Locating a prescribed surface energy among films with (110) faces that contain silicon

Question: which of the 11 films with (110) faces that contain silicon has a surface energy of 2.464 J/m², within 0.040 J/m²? The surface energy is calculated with LDA in GPAW, one candidate at a time.

For each candidate, the mean nearest-neighbour distance is already available from earlier calculations:

```
candidate        crystal structure   film  mean nearest-neighbour distance (Å)
WMoSi4(110)                 P4/mmm  4.5 Å                               2.5029
MnFe2Si(110)               Heusler  7.7 Å                               2.3178
NbNiSi(110)           half-Heusler  9.8 Å                               2.3533
CoNiSiGe(110)                 P4mm  8.9 Å                               2.2977
SiO2(110)                      I-4  6.2 Å                               1.5835
TiMoSi4(110)                  F222  4.0 Å                               2.5161
TiTaSi2Ge2(110)               F222  4.2 Å                               2.5047
WSi2(110)                   I4/mmm  4.5 Å                               2.5172
TiWSi4(110)                   F222  4.0 Å                               2.5315
ZrSiO4(110)               I4_1/amd  7.0 Å                               1.7168
W3Si4Ge2(110)                 C2/m  7.6 Å                               2.5167
```

Earlier results for films with (110) faces that contain silicon show that those with a larger mean nearest-neighbour distance mostly have a higher surface energy. This guides the choice among the candidates.

First, W3Si4Ge2(110). Result: 2.525 J/m². Too high, so a crystal with a smaller mean nearest-neighbour distance is next: WMoSi4(110), with mean nearest-neighbour distance 2.5029 Å. It gives 2.492 J/m². This meets the target of 2.464 J/m², so the search ends with this crystal.